# Adjusting the share of Ge replaced by Sn to reach a set density in SiGe (P-6m2)

The aim was to find the share of Ge replaced by Sn for which SiGe (P-6m2) has a density of 3.93 g/cm³, to a tolerance of 0.03 g/cm³. Calculations were carried out with PET-OMat-S in UPET. Runs are available at 0, 16.7, 50, 83.3 and 100 % and at no other settings.

We began at 100 %, which yielded 4.37 g/cm³. An extreme setting was used for the first run, and its value exceeded the target. The remaining candidates therefore all lay to one side of it. Moving to 50 % gave 4.15 g/cm³. The change was in the correct direction but insufficient, and we therefore proceeded to 16.7 %, which yielded 3.94 g/cm³. With this value inside the tolerance, the search was concluded.